Finding the thickness of a film with (111) faces that gives Ag (fcc) a desired mean nearest-neighbour distance

This section seeks the thickness of a film with (111) faces at which Ag (fcc) attains a mean nearest-neighbour distance of 2.863 Å, to within 0.002 Å, using EAM as implemented in LAMMPS 22 Jul 2025. Calculations are available only at 4.8, 7.2, 9.6 and 12 Å, so the answer can be given only in terms of these settings.

Starting at 4.8 Å, the first run returns 2.830 Å.

The opening run used a setting at the limit of the range, and its value turned out to be too low. This left only one side of the range open, so the search moved on to 7.2 Å, where the value was 2.854 Å.

The change went the right way without going far enough, so a run further along, at 9.6 Å, follows. It gives 2.857 Å.

This is closer to the target but still short of it, and the search therefore continues in the same direction at 12 Å, which yields 2.863 Å.

The result is thus within the tolerance, which concludes the search after four runs.